Selecting among crystals of space group I4/mmm that contain fluorine by mean nearest-neighbour distance

The aim is to find which of 12 crystals of space group I4/mmm that contain fluorine has a mean nearest-neighbour distance of 2.2541 Å, to within 0.0200 Å. The mean nearest-neighbour distance is calculated with PET-OMat-S in UPET, one candidate at a time. The search is guided by the mean atomic mass, known for all candidates and given below.

| candidate | mean atomic mass (u) |
|---|---|
| SrCaGa2H2F8 | 30 |
| K2MgCrF6 | 27 |
| ZnIn2F4 | 53 |
| K2MnF4 | 30 |
| Cd3Br4F2 | 77 |
| Sr2Fe2S2OF2 | 45 |
| Cu5Br4F | 66 |
| Li3Co4O4F3 | 27 |
| Sr2Ti2Sb2OF2 | 63 |
| In2NiF4 | 52 |
| K2CuF4 | 31 |
| K2PdF4 | 37 |

Earlier results for crystals of space group I4/mmm that contain fluorine show that those with a higher mean atomic mass mostly have a larger mean nearest-neighbour distance. This trend, which holds for crystals of space group I4/mmm that contain fluorine, guides the choice of candidates.

The first candidate is Li3Co4O4F3, with a mean nearest-neighbour distance of 2.0563 Å.

This is too low, so the next candidate has a higher mean atomic mass: In2NiF4, with 52 u. It gives 2.2668 Å.

The crystal sought has therefore been found, after two runs.